# Biaxial strain in its plane as a control on the minimum direct gap of VReS4 (single layer)

The question here concerns VReS4 (single layer): for what biaxial strain in its plane is its minimum direct gap equal to 1.577 eV, within 0.020 eV? I address it with r2SCAN, as implemented in GPAW 26.7.0. Calculations are available only at the following settings: -2, -1, 0, +1 and +2 %.

A first calculation at +1 % yields 1.320 eV. That is too low, but from one point alone I cannot tell which direction raises it. I therefore tried 0 % and obtained 1.405 eV. On a linear estimate from the last two runs, the target lies at about −2.0 %. The next run was therefore at −2 %, which is as close as the settings allow, and it gives 1.585 eV. With this result inside the tolerance, no further runs are needed. The search took three runs.

Every run mentioned above is listed in the next table, in the sequence in which I carried them out.

| strain (%) | minimum direct gap (eV) |
|---|---|
| 1 | 1.320 |
| 0 | 1.405 |
| −2 | 1.585 |